### Crystals of space group Cm that contain sulfur with a prescribed minimum direct gap

The question is which of 12 crystals of space group Cm that contain sulfur has a minimum direct gap of 1.55 eV, within 0.05 eV. The minimum direct gap is calculated with LDA in CP2K 2026.2, one candidate at a time.

The table below lists the formation energy of every candidate, taken from earlier calculations.

<table>
<tr><th>candidate</th><th>formation energy (eV/atom)</th></tr>
<tr><td>ScAl2InS6</td><td>−1.280</td></tr>
<tr><td>BiSb3Te3S3</td><td>−0.213</td></tr>
<tr><td>Sc2Sb2Te3S3</td><td>−0.855</td></tr>
<tr><td>In4Se3S</td><td>−0.528</td></tr>
<tr><td>Cd4Te3S</td><td>−0.413</td></tr>
<tr><td>Mg2SeS</td><td>−1.302</td></tr>
<tr><td>Cd5PbSe3S3</td><td>−0.528</td></tr>
<tr><td>Al4Se3S</td><td>−0.781</td></tr>
<tr><td>Mo4Te2SeS5</td><td>−0.807</td></tr>
<tr><td>Ga4Se3S</td><td>−0.613</td></tr>
<tr><td>Cd4Se3S</td><td>−0.560</td></tr>
<tr><td>AlGa2In3Se3S3</td><td>−0.608</td></tr>
</table>

Among crystals of space group Cm that contain sulfur, a higher formation energy has mostly come with a smaller minimum direct gap in earlier results, which guides the selection.

The calculation for Mo4Te2SeS5, taken first, yields 0.84 eV.

This result is too low, so a crystal with a lower formation energy is taken next: Mg2SeS, with a formation energy of −1.302 eV/atom. It gives 2.57 eV.

Too high. Moving to a higher formation energy, the next candidate is Sc2Sb2Te3S3 (−0.855 eV/atom), which gives 0.86 eV.

The result is too low, which points to a lower formation energy. The next candidate is therefore ScAl2InS6, with a formation energy of −1.280 eV/atom, and it gives 1.55 eV.

This crystal is therefore the one sought, found after four runs.